For In4Se3S (single layer), we searched for the share of Se replaced by Te at which the lattice parameter b equals 7.255 Å to within 0.020 Å, using r2SCAN as implemented in GPAW. Only the settings 0, 33.3, 66.7 and 100 % are accessible in these calculations.

The first run, at 66.7 %, gives 7.121 Å. The result is too low, but with only one point the direction of change is unknown. A second run at 33.3 % gives 7.002 Å. The value moved away from the target instead of toward it. A run on the other side, at 100 %, yields 7.268 Å. This value is close enough to the target of 7.255 Å, and no further runs are needed.